For V6SnSb (Pm-3), the strain normal to the plane depends on biaxial strain in the (110) plane. The aim is a value of -2.0 %, within 0.2 %. The calculations are done with PBE in VASP 6.6.1. The settings at which a calculation may be performed are restricted to -2, -1, +1 and +2 %.

At -2 %, the first run yields 2.1 %. So far the result was too high. It is known that a crystal that is stretched in a plane usually gets thinner across it. That pointed to +1 % as the next setting. The run gave -1.1 %. A straight line through the last two runs reaches the target at about +1.8 %. The nearest available setting is +2 %. It gives -2.1 %. This result is within the tolerance. In total the search used three runs.